**Finding the biaxial strain in its plane that gives NbReWS6 (single layer) a target ionisation energy**

Which biaxial strain in its plane brings the ionisation energy of NbReWS6 (single layer) to 5.65 eV, within 0.01 eV? The answer is sought with PBE in VASP 6.6.1. Calculations are available only at the following settings: 0, +1.2, +2.4 and +3.6 %.

At +2.4 %, the result is 5.58 eV.

The value is below the target, but the direction is not yet known, so we try +3.6 %. This gives 5.52 eV.

From the last two runs, a linear estimate gives about +1.0 %. The closest available setting, +1.2 %, yields 5.65 eV.

This meets the target: at +1.2 % the value is 5.65 eV, after three runs.

The runs described above are gathered here, with the earliest first.

| strain (%) | ionisation energy (eV) |
|---|---|
| 2.4 | 5.58 |
| 3.6 | 5.52 |
| 1.2 | 5.65 |